A wanted electron affinity among films with (100) faces that contain bromine

Target: an electron affinity of 4.18 eV, tolerance 0.20 eV, among 11 films with (100) faces that contain bromine. The calculations use PBEsol in GPAW 26.7.0 and treat one candidate at a time. Each candidate already has a calculated mean nearest-neighbour distance. The values are these:

| candidate | crystal structure | film | mean nearest-neighbour distance (Å) |
|---|---|---|---|
| LiAg2Br3(100) | Cmmm | 8.4 Å | 2.7575 |
| SrBrF(100) | P4/nmm | 6.3 Å | 2.6573 |
| Cs3I2Br(100) | Cmmm | 12.6 Å | 3.7518 |
| LiAlBr4(100) | Cmmm | 16.8 Å | 2.4542 |
| Cs5Br4Cl(100) | I4/m | 5.6 Å | 3.4182 |
| K5Br2Cl3(100) | Immm | 4.5 Å | 2.9783 |
| CsAuBr3(100) | I4/mmm | 15.3 Å | 2.7354 |
| PbBr2(100) | rutile | 10.6 Å | 2.9167 |
| PbBrF(100) | P4/nmm | 8.3 Å | 2.5350 |
| Cd3Br4F2(100) | I4/mmm | 15.8 Å | 2.4124 |
| Rb2CuBr2Cl2(100) | Cmce | 8.1 Å | 2.6353 |

Earlier results for films with (100) faces that contain bromine show a trend: as the mean nearest-neighbour distance grows, the electron affinity mostly falls. This trend steers the choice of the next candidate. For CsAuBr3(100), the first candidate, the calculation gives 5.24 eV. Since the value is too high, we choose K5Br2Cl3(100), whose mean nearest-neighbour distance is larger at 2.9783 Å. Its result is 1.51 eV. The last two results, joined by a straight line, call for a mean nearest-neighbour distance near 2.8044 Å. Among the candidates left, LiAg2Br3(100) at 2.7575 Å comes nearest and gives 4.18 eV. This crystal is the one the search looks for, and the search ends after three runs.